Screening crystals of space group Pm for a given volume per atom

Among 12 crystals of space group Pm, I looked for one with a volume per atom of 14.032 Å³ (within 0.600 Å³), calculating candidates one by one with PET-OMat-S in UPET 0.3.1. For guidance, the table gives the known mean atomic mass of every candidate.

```
candidate	mean atomic mass (u)
CuAu3Pd2Si3Sb	107
Al6Ni4CuPt	55
Zn3Cd3Te2Se2S2	84
Hg4TeSe2S	140
HfNb3Si4	71
Mg2ZnCdO4	36
Ti5NiPd2Si8	46
Zr3VB4	46
Pt8Si7Ge	114
PdPt3Si4	100
NiCu2PtSi4	62
Ti4NiPt3Si8	66
```

As a guide, earlier results for crystals of space group Pm suggest that a higher mean atomic mass usually goes with a larger volume per atom, and candidates are chosen on that basis. Starting with Pt8Si7Ge, the result is 15.500 Å³. Since the result is above the target, I chose a crystal with a lower mean atomic mass, namely CuAu3Pd2Si3Sb (107 u), which gave 17.430 Å³. The result for CuAu3Pd2Si3Sb moved away from the target, against the rule of thumb, so the mean atomic mass is evidently not all that counts. Since the result is above the target, I chose a crystal with a lower mean atomic mass, namely Zn3Cd3Te2Se2S2 (84 u), which gave 27.272 Å³. This result for Zn3Cd3Te2Se2S2 runs against the expected trend, so the mean atomic mass cannot be relied on entirely. Since the result is above the target, I chose a crystal with a lower mean atomic mass, namely Ti5NiPd2Si8 (46 u), which gave 14.567 Å³. This is the crystal in question, and the search ends after four runs.